One candidate at a time, PBEsol calculations in the unnamed code give the ionisation energy of 13 films that contain sodium, until one reaches 4.890 eV within 0.100 eV.

Earlier calculations provide the band gap for the candidates as follows.

| candidate | crystal structure | film | band gap (eV) |
|---|---|---|---|
| K2NaAlF6(110) | Fm-3m | 5.7 Å | 5.50 |
| NaAlO2(11-20) | R-3m | 4.3 Å | 2.31 |
| Na2HfZnO4(010) | C2/m | 7.8 Å | 1.62 |
| Na3SbSe4(001) | I-43m | 7.4 Å | 1.59 |
| Na2PS3(110) | C2/m | 5.6 Å | 2.91 |
| NaLiCl2(11-20) | R-3m | 5.6 Å | 4.37 |
| Na2Li3Br5(001) | – | 14 Å, Na at the surface | 4.67 |
| NaLi9O5(311) | – | 14 Å, Na at the surface | 1.57 |
| NaMgAs(101) | P4/nmm | 11.2 Å | 0.51 |
| NaAuSe(11-20) | P6_3/mmc | 4.4 Å | 0.48 |
| NaNbO3(11-20) | R3c | 8.2 Å | 2.86 |
| NaTaO3(11-20) | R3c | 5.5 Å | 3.86 |
| NaMgF3(001) | Pnma | 10.7 Å | 5.90 |

In films that contain sodium, the ionisation energy is mostly higher when the band gap is larger, as earlier results show. The search uses this trend to pick candidates. The search starts with NaLiCl2(11-20), which gives 6.173 eV. The result lies above the target. Next is NaNbO3(11-20), whose band gap of 2.86 eV is smaller, and the calculation gives 7.157 eV. The rule of thumb fails for NaNbO3(11-20), whose result is further from the target. Other factors besides band gap play a part, and the search continues. With the value too high, NaMgAs(101) follows, with a smaller band gap of 0.51 eV. It yields 4.829 eV. The result is close enough to the target, and the search stops at this crystal.